Consider 17 crystals of space group P3m1. Using PBE+D3 in CP2K, we calculate the maximum zone-centre phonon frequency without LO shift candidate by candidate until one reaches 286.00 cm⁻¹ within 30.00 cm⁻¹. We begin with the mean atomic mass, already known for each candidate and collected in the table.

| candidate | mean atomic mass (u) |
|---|---|
| Hg3TeSeS | 140.07 |
| Ga2InSbP2 | 73.00 |
| AlIn3As3P | 78.40 |
| ZnSnN2 | 53.03 |
| AlIn2AsN2 | 59.93 |
| CaGaGeH | 45.86 |
| Zn3HgTe4 | 113.39 |
| Hg3Te2S | 148.17 |
| AlIn3SbAs3 | 89.75 |
| Al2GaP3 | 36.10 |
| GePbCS | 80.98 |
| In2AsP | 83.88 |
| InBPN | 42.65 |
| SiPbP2 | 74.31 |
| Cd2TeS | 96.12 |
| HgPbTe2 | 165.75 |
| Ag2PbAsI | 124.95 |

Earlier results for crystals of space group P3m1 show that mean atomic mass and maximum zone-centre phonon frequency without LO shift mostly move in opposite directions, so that a higher mean atomic mass tends to go with a smaller value of maximum zone-centre phonon frequency without LO shift. We use this to guide the choice among the candidates.

We start with AlIn3As3P, for which the calculation gives 409.40 cm⁻¹.

This is too high, so we turn to a crystal with a higher mean atomic mass: Cd2TeS, whose mean atomic mass is 96.12 u. It gives 253.10 cm⁻¹.

Joining the last two results by a straight line, we expect the target near a mean atomic mass of 92.39 u. The closest remaining candidate is AlIn3SbAs3, at 89.75 u, which yields 298.16 cm⁻¹.

The result meets the condition, so this is the crystal sought, found after three runs.